# Biaxial strain in the (111) plane as a control on the density of Ba2HfTiO6 (Fm-3m)

Using SevenNet-l3i5 in SevenNet 0.13.0, we searched for the biaxial strain in the (111) plane giving a density of 7.01 g/cm³ for Ba2HfTiO6 (Fm-3m), to within 0.01 g/cm³. The search was limited to the settings for which runs were possible, namely 0, +0.5, +1 and +1.5 %.

A first run at 0 % gave 7.10 g/cm³.

Because stretching a crystal usually lowers its density, and the value so far was too high, we moved to +1 %. It gave 7.01 g/cm³.

This met the target of 7.01 g/cm³ within the tolerance after two runs in total.